This brief seeks the biaxial strain in the (10-10) plane that brings the volume per atom of Ga4InAs2P3 (R3m) to 23.725 Å³ within 0.060 Å³, using GFN1-xTB in tblite. Calculations are restricted to -2, -1, 0, +1 and +2 %, with no values in between.

A first run at 0 % yields 23.419 Å³. The value so far is too low. Since stretching a crystal usually gives it more volume, the next setting is +1 %, which gives 23.713 Å³. This is within the tolerance, so the search ends.